Which of the films with (110) faces has the desired maximum atomic spin moment?

The question is which of 10 films with (110) faces has a maximum atomic spin moment of 3.2 μB, within 0.1 μB. The maximum atomic spin moment was calculated for one candidate at a time, with PBE in Quantum ESPRESSO 7.5. The crystal structures had been relaxed with PBEsol before these calculations. Listed here is the density of states near the Fermi level of each candidate, as obtained in earlier calculations.

```
candidate      crystal structure                     film  DOS within 0.2 eV of the Fermi level (states/eV per atom)
Fe(110)                      bcc                   11.8 Å                                                       1.03
CoPt2Mo(110)                   –   8 Å, Mo at the surface                                                       0.97
CoPt(110)                      –  11 Å, Pt at the surface                                                       1.26
CoNiRu2(110)                Pmmm                    8.4 Å                                                       1.36
Co(110)                        –   9 Å, Co at the surface                                                       1.11
FeCo(110)                      –  10 Å, Fe at the surface                                                       0.62
Co5Pd2(110)                    –   9 Å, Pd at the surface                                                       1.08
NiRh4(110)                     –  13 Å, Ni at the surface                                                       1.56
Co3PdPt2(110)                  –  11 Å, Pd at the surface                                                       1.28
MnPtSb(110)         half-Heusler                   10.9 Å                                                       0.37
```

Earlier results for films with (110) faces show that those with a higher density of states near the Fermi level mostly have a smaller maximum atomic spin moment, and this is used to guide the choice of candidates.

1. The first candidate is NiRh4(110), with a calculated maximum atomic spin moment of 0.0 μB.
2. Too low, so MnPtSb(110) was next, as its density of states near the Fermi level of 0.37 states/eV per atom is lower. The result was 3.8 μB.
3. Draw a straight line through the last two points. It reaches the target at a density of states near the Fermi level of roughly 0.56 states/eV per atom. FeCo(110), at 0.62 states/eV per atom, is the closest match left. It gives 2.9 μB.

I have to report that the search did not turn up the crystal. From the data collected so far, and following the selection rule, its density of states near the Fermi level ought to lie between 0.37 states/eV per atom and 0.62 states/eV per atom. No candidate that has not yet been tried sits in that window. For reference, the closest result was 2.9 μB for FeCo(110).